**Selection among crystals of space group P6mm by density**

To find a crystal with a density of 5.050 g/cm³ (tolerance 0.200 g/cm³) among 8 crystals of space group P6mm, we calculated candidates individually with PBE in VASP. Already known for all candidates, the mean atomic mass is shown below.

| candidate | mean atomic mass (u) |
|---|---|
| B6N | 11.3 |
| BeCd2S3 | 55.0 |
| AuW2N3 | 101.1 |
| GaSnP | 73.1 |
| Ge | 72.6 |
| La2Zr3O | 94.6 |
| Li3Hf3Pb | 109.1 |
| TeO | 71.8 |

Guided by earlier results for crystals of space group P6mm, candidates were chosen on the basis that a higher mean atomic mass mostly goes with a higher density among them.

1. Starting with Li3Hf3Pb, we obtain a density of 9.331 g/cm³.
2. Being too high, the value calls for a lower mean atomic mass. For Ge, with 72.6 u, the result is 4.288 g/cm³.
3. From the last two results, a straight line meets the target at a mean atomic mass of roughly 78.1 u. Among those left, GaSnP is nearest with 73.1 u, and its result is 5.683 g/cm³.

With the results in hand and the search rule applied, the wanted crystal is expected to have a mean atomic mass between 72.6 u and 73.1 u. Among the candidates not yet tried, none lies in that range, and the search therefore ends here. The closest value was found for GaSnP, namely 5.683 g/cm³.